Locating a prescribed effective hole mass among crystals of space group P1

Target: an effective hole mass of 1.982 mₑ within 0.050 mₑ. Candidates: 12 crystals of space group P1. Calculations: r2SCAN, VASP 6.6.1, one at a time. The band gap of each candidate is known from earlier calculations:

| candidate | band gap (eV) |
|---|---|
| Ga2In4As3P3 | 0.663 |
| Hf2Sn2Te3Se4S | 0.789 |
| SiSn3Se7S | 1.971 |
| Ga2TeSe2 | 1.570 |
| Zn3Cd8HgSe10S2 | 1.088 |
| In2CdSeS3 | 1.809 |
| Al5Ga3Sb7As | 0.655 |
| Mg2ZnCd2HgTe6 | 1.358 |
| Zn4Sn4Sb2AsP5 | 0.568 |
| Pb2BiSb3S6O6 | 0.840 |
| TaNb5O15 | 3.060 |
| Li4AlGa3O8 | 4.360 |

The choice is guided by earlier results for crystals of space group P1, in which those with a larger band gap mostly also have a larger effective hole mass.

The first candidate is Ga2TeSe2. Its effective hole mass: 0.366 mₑ. The result falls short of the target. Next: TaNb5O15, whose band gap is larger (3.060 eV). Result: 2.001 mₑ. The result matches the target 1.982 mₑ, so this is the crystal looked for. The search stops after two runs.